Among 9 crystals that contain sodium, one with a formation energy of −2.54 eV/atom, within 0.10 eV/atom, is to be found. Candidates are calculated one by one with PBEsol in VASP 6.6.1.

Earlier calculations give the volume per atom of each candidate, listed in the table below.

| candidate | volume per atom (Å³) |
|---|---|
| NaTa2AgO6 (Amm2) | 12.335 |
| NaMgF3 (Pnma) | 11.246 |
| Na2InSn (F-43m) | 25.669 |
| Na2MgPb (P6_3/mmc) | 28.302 |
| Ba2NaReO6 (Fm-3m) | 14.250 |
| Na2BrCl (P4/mmm) | 23.961 |
| NaLiLa2Ti4O12 (P1) | 11.386 |
| Na3W4O12 (Im-3m) | 12.133 |
| NaMoO3 (R-3c) | 11.429 |

For crystals that contain sodium, earlier results suggest that the formation energy tends to be higher when the volume per atom is larger. We let this guide the search.

A calculation for NaMoO3 comes first and yields −2.14 eV/atom. Too high. We therefore choose NaMgF3, whose volume per atom is smaller (11.246 Å³), and find −3.26 eV/atom. Too low. We therefore choose NaLiLa2Ti4O12, whose volume per atom is larger (11.386 Å³), and find −3.17 eV/atom. At this point the search stops without a match. From the results so far and the rule that guided the search, the crystal we want should have a volume per atom between 11.386 Å³ and 11.429 Å³, yet none of the untried candidates falls in that range. The closest result came from NaMoO3, with −2.14 eV/atom.